Goal: the strain along [001] under uniaxial stress at which the band gap of ZrO2 (Pca2_1) reaches 6.56 eV, within 0.01 eV. Calculations use r2SCAN0 in VASP. Before these calculations, the geometries were relaxed with PBE. Calculations can be done for -1.6, -0.8, 0, +0.8 and +1.6 % and for no other settings.

Starting point: 0 %. Result: 6.59 eV.

This is too high. One run does not show which way to go, so a second run is made at −0.8 %. It gives 6.62 eV.

The last two points on a straight line give about +0.80 % for the target. The run goes to +0.8 %, the nearest option, and gives 6.58 eV.

A straight line through the last two runs reaches the target at about +1.60 %. The nearest available setting is +1.6 %. It gives 6.55 eV.

This lies within the tolerance. The search ends.